A target Fermi velocity among crystals that contain silicon

Which of 9 crystals that contain silicon has a Fermi velocity of 2.6 ×10⁵ m/s, to within 0.1 ×10⁵ m/s? We calculate the Fermi velocity with AM05 in SIESTA 5.4.2, one candidate at a time. Before these calculations, the structures were relaxed using r2SCAN, which is not the method used for the values here. We already have the mean atomic mass for all candidates. These values are listed here.

\begin{tabular}{lrr}
\hline
candidate & structure & mean atomic mass (u) \\
\hline
TiWSiC & R3m & 67.95 \\
CoSi & C2/m & 43.51 \\
TiMoSiC & R3m & 45.98 \\
TiCrSiC & R3m & 34.99 \\
TiTaSiC & R3m & 67.23 \\
CoSi & CsCl type & 43.51 \\
NbVSi & P3m1 & 57.31 \\
TaAlSiC & R3m & 62.01 \\
CoSi & NiAs type & 43.51 \\
\hline
\end{tabular}

For crystals that contain silicon, previous results suggest that the Fermi velocity is mostly higher where the mean atomic mass is higher. The choice is guided by this. For the first candidate, TaAlSiC, the calculation gives 6.5 ×10⁵ m/s. The value exceeds the target, so we turn to a crystal with a lower mean atomic mass. For TiCrSiC, at 34.99 u, the result is 2.3 ×10⁵ m/s. That is too low, so next we take a crystal with a higher mean atomic mass: CoSi (CsCl type), whose mean atomic mass is 43.51 u. It gives 2.6 ×10⁵ m/s. This result is within the tolerance of the target value, so the search stops, having needed three runs.